Goal: find the strain along [110] under uniaxial stress at which CuS (P4_2/mmc) has a uniaxial stress of 0.07 GPa, give or take 0.01 GPa. Method: PBE in VASP 6.6.1. For this check, the available settings are -1, -0.5, +0.5 and +1 %, so the answer has to come from one of those.

Starting at -1 % gives -0.09 GPa. More stretching needs more tensile stress. Given that the value is too low, +0.5 % is the sensible next setting, and it gives 0.06 GPa. Good enough. The search ends here, after two runs in total.